Biaxial strain in the (0001) plane required for a target band gap in ScIn3O6 (R3)

The target is a band gap of 2.129 eV for ScIn3O6 (R3), within 0.007 eV, and the setting to be found is the biaxial strain in the (0001) plane. All runs use PBE in VASP. Runs are possible at -3, -2, -1 and 0 % and at no other setting.

We start at -2 %, which gives 2.100 eV.

The result is too low. To see which way to move, a second run is made at -1 %, giving 2.060 eV.

From the last two runs, a linear estimate places the target near -2.7 %. The run at -3 %, the nearest available setting, gives 2.128 eV.

This is within the tolerance, so the search ends here after three runs.